Search for the thickness of a film with (110) faces at which ZrPtGe (half-Heusler) reaches a target surface energy

The target is a surface energy of 1.749 J/m² for ZrPtGe (half-Heusler), with an accepted deviation of 0.003 J/m². The required thickness of a film with (110) faces is found from a series of PET-OMat-S calculations in UPET. Runs are possible at the following settings only: 4.3, 6.5, 8.7 and 10.8 Å.

The initial setting is 10.8 Å, for which the calculation gives 1.762 J/m². With the first run made at a limit of the range and its value too high, settings on only one side are left for consideration. 8.7 Å is selected next. The result is 1.757 J/m².

Since the last change brought the value closer but not yet to the target, a run at 6.5 Å, beyond the previous setting, is carried out and yields 1.749 J/m². The search therefore ends, the target of 1.749 J/m² having been reached within the tolerance after three runs.